### Which of the crystals of two elements has the wanted elastic constant C12

The task is to find, among 17 crystals of two elements, a crystal with an elastic constant C12 of 90.73 GPa, give or take 7.00 GPa. We compute the candidates one by one with PBE in GPAW.

Earlier calculations provide the following values of volume per atom for the candidates.

```
candidate             volume per atom (Å³)
CuI (zinc blende)                    28.51
HfS (WC type)                        17.27
ScP (rock salt)                      18.72
Li5Bi (R32)                          19.80
MgAl (R-3m)                          19.50
KCl (CsCl type)                      27.82
Al2Pd (antifluorite)                 17.54
NaBr (CsCl type)                     26.00
InAs (rock salt)                     23.63
NbCo3 (Cu3Au type)                   12.00
GaP (zinc blende)                    21.30
AlF3 (ReO3 type)                     12.22
Pd3Ir (Cu3Au type)                   15.00
Ge3C (P6_3mc)                        17.84
TaN (rock salt)                      10.78
LuAl2 (cubic Laves)                  19.39
ZnS (P6_3mc)                         20.16
```

Among crystals of two elements, volume per atom and elastic constant C12 mostly move in opposite directions: a larger volume per atom tends to mean a lower elastic constant C12. This guides our choice.

The search begins with KCl. The result is 5.10 GPa. That falls short. A smaller volume per atom should help, so we take LuAl2 with 19.39 Å³. It yields 36.12 GPa. Since the result is too low, the next candidate has a smaller volume per atom: Pd3Ir, at 15.00 Å³, giving 175.33 GPa. From the last two results, a straight line gives about 17.67 Å³ for the volume per atom. We take Al2Pd (17.54 Å³) and get 91.50 GPa. This is the crystal we wanted. We stop here.